The aim is to find, among 11 crystals that contain indium, one with a band gap of 0.781 eV, within 0.060 eV. Candidates are calculated one at a time with LDA (VWN) in FLEUR MaX-R8.1. Structures used here come from an earlier relaxation with PBEsol. Each candidate's mean atomic mass is known beforehand and shown in the table below.

| candidate | mean atomic mass (u) |
|---|---|
| InAlN2 (I-42d) | 42 |
| InCo3NiCu3 (P-6m2) | 68 |
| In3Cu2Au (P-3m1) | 111 |
| InAgSn (I4mm) | 114 |
| ScGa2InO6 (R3) | 40 |
| ZnIn2S4 (spinel) | 60 |
| CrIn6O12 (R-3) | 49 |
| Sc3InN4 (Pmmm) | 38 |
| In2AsP (P3m1) | 84 |
| GaIn2Sb2P (P3m1) | 96 |
| Er3InN (Pm-3m) | 126 |

Among crystals that contain indium, a higher mean atomic mass has mostly gone with a smaller band gap in earlier results. The search uses this as a guide. For the first candidate, In3Cu2Au, the result is 0.000 eV. Too low. Next comes InCo3NiCu3, whose mean atomic mass is lower at 68 u, and it gives 0.000 eV. ScGa2InO6 follows, as its mean atomic mass of 40 u is lower and the last result was too low. The result is 2.758 eV. Drawing a straight line through the last two results points to a mean atomic mass of about 60 u. ZnIn2S4, with 60 u, is nearest among those left and gives 1.116 eV. Across four runs, the search did not find the wanted crystal. Going by the results and the guiding rule, its mean atomic mass ought to be between 60 u and 68 u. None of the untried candidates is in that range. The closest result came from ZnIn2S4, at 1.116 eV.